Search over biaxial strain in the (0001) plane for a wanted volume per atom of Ta3Nb5N8 (P3m1)

For Ta3Nb5N8 (P3m1), the biaxial strain in the (0001) plane was sought at which the volume per atom equalled 10.560 Å³ to within 0.020 Å³. The runs used MACE-MPA-0 in MACE 0.3.16. Only the settings -2.4, -1.6, -0.8 and 0 % were available for the runs.

The search began at 0 %, which gave 10.907 Å³.
The run left the value too high. As stretching a crystal usually gives it more volume, the setting was moved to -0.8 %, and the result was 10.787 Å³.
The last two runs, joined by a straight line, pointed to about -2.31 %. At -2.4 %, the closest available setting, the result was 10.552 Å³.
This was within the tolerance of the target, and the search ended after three runs.